### Target band gap search across crystals of space group I4_1md that contain oxygen

Task: among 8 crystals of space group I4_1md that contain oxygen, locate one whose band gap lies within 0.1 eV of 1.4 eV. Each candidate gets its own SCAN calculation in VASP. The structures come from an earlier relaxation with PBEsol, a different method from the one used here.

For guidance we list the known mean atomic mass of each candidate:

| candidate | mean atomic mass (u) |
|---|---|
| V2TeO2 | 52 |
| HfTiO4 | 48 |
| TaVO4 | 49 |
| NbNO | 41 |
| ZrTaO4 | 56 |
| SiGeO4 | 27 |
| ZrRuO4 | 43 |
| ScTaO4 | 48 |

Among crystals of space group I4_1md that contain oxygen, a higher mean atomic mass mostly goes with a smaller band gap, according to earlier results. The search uses this to pick candidates. The calculation for ZrRuO4, our first pick, gives 0.0 eV. The result lies below the target. Next is NbNO, whose mean atomic mass is lower (41 u), and it yields 1.4 eV. We stop at NbNO, whose value of 1.4 eV meets the target. The search takes two runs.